Finding the right biaxial strain in the (001) plane for a chosen in-plane stress in Na2ZnBr4 (Pnma)

The task is to find the biaxial strain in the (001) plane at which Na2ZnBr4 (Pnma) has an in-plane stress of 0.181 GPa, within 0.030 GPa, using PBEsol calculations in VASP 6.6.1. Here the choice is restricted: a run can be set up at -1.6, -0.8, +0.8 and +1.6 %, but nowhere else.

The search opens at -1.6 %, with a result of -0.360 GPa. The result so far is too low, and physics points the way: more stretching needs more tensile stress. Moving accordingly to -0.8 % gives -0.178 GPa. The last two points, joined by a straight line, suggest about +0.78 %. Taking the nearest setting, +0.8 %, the result is 0.167 GPa. That meets the target within the tolerance, so no further runs are needed.

Here are all of those runs side by side, in the order in which they were carried out.

```
strain (%)  in-plane stress (GPa)
-1.6                       -0.360
-0.8                       -0.178
0.8                         0.167
```